Find the pressure at which AlGaB2N4 (R3m) has an isotopically pure lattice thermal conductivity at 300 K of 37.3 W/(m K), within 1.0 W/(m K). The runs use r2SCAN in VASP. The search is restricted to 0, 3, 6 and 9 GPa, since no other settings can be run.

We begin at 0 GPa and obtain 21.3 W/(m K). Since the first run sat at the end of the range and came out too low, the search can move in one direction only. Step: 3 GPa, giving 27.5 W/(m K). By a straight line through the last two runs, the target lies at about 7.7 GPa. Running 9 GPa, the closest available, yields 41.6 W/(m K). A straight line through the last two runs reaches the target at about 7.2 GPa. The nearest available setting is 6 GPa, which gives 34.3 W/(m K). The target 37.3 W/(m K) falls between the results for the adjacent settings 6 GPa and 9 GPa, and neither lies within the tolerance. The closest result is 34.3 W/(m K), for 6 GPa. A linear estimate gives about 7.2 GPa.